### Finding a target mean nearest-neighbour distance in crystals of space group P3m1 that contain oxygen

Goal: among 10 crystals of space group P3m1 that contain oxygen, find one whose mean nearest-neighbour distance is 2.01 Å within 0.01 Å. Calculations use PBE in VASP, one crystal at a time. Each candidate's mean atomic mass is given here:

| candidate | mean atomic mass (u) |
|---|---|
| LaGdTeO2 | 91.15 |
| Si2GePbO8 | 38.67 |
| La2LuScO6 | 59.37 |
| NbWCO | 76.19 |
| Zr2TiPb3O9 | 66.39 |
| LiYTeO | 59.86 |
| MnZn2CdO4 | 45.26 |
| MgCd2Co3O6 | 43.49 |
| CaZn2Cd3O6 | 50.34 |
| MgCdCo2O4 | 39.82 |

For crystals of space group P3m1 that contain oxygen, those with a higher mean atomic mass mostly have a larger mean nearest-neighbour distance. We use this to choose the next candidate.

We calculate La2LuScO6 first and get 2.25 Å. Above target. MgCdCo2O4 has a lower mean atomic mass, 39.82 u, and gives 2.01 Å. The result meets the target of 2.01 Å, so this is our crystal.